The 12 crystals of three elements are searched for a transverse speed of sound of 3.7 km/s, within 0.1 km/s, by calculating one candidate at a time with PBE in GPAW.

For each candidate, the mean nearest-neighbour distance from earlier calculations is as follows.

\begin{tabular}{lr}
\hline
candidate & mean nearest-neighbour distance (Å) \\
\hline
Cs2PbCl6 (Fm-3m) & 2.85 \\
AlCuO2 (R-3m) & 1.90 \\
TaNbP2 (P-6m2) & 2.54 \\
NiMoSi (half-Heusler) & 2.43 \\
AlRu2Mo (Heusler) & 2.65 \\
RuWMo2 (Heusler) & 2.72 \\
CuAgCl2 (P3m1) & 2.40 \\
Cs3IBr2 (P-6m2) & 3.75 \\
ZnAl2Se4 (spinel) & 2.51 \\
ZnHgSe2 (P3m1) & 2.57 \\
Li2BrCl (P4/mmm) & 2.66 \\
SiGe5C2 (P-42m) & 2.18 \\
\hline
\end{tabular}

In earlier results for crystals of three elements, the transverse speed of sound is mostly lower where the mean nearest-neighbour distance is larger. Candidates are chosen accordingly.

Starting with CuAgCl2 gives 1.2 km/s.

Since the value is too low, the search moves to a smaller mean nearest-neighbour distance: AlCuO2 (1.90 Å), giving 4.0 km/s.

Too high, hence a larger mean nearest-neighbour distance. SiGe5C2, at 2.18 Å, gives 3.7 km/s.

The result is within the tolerance, and this crystal is the one sought.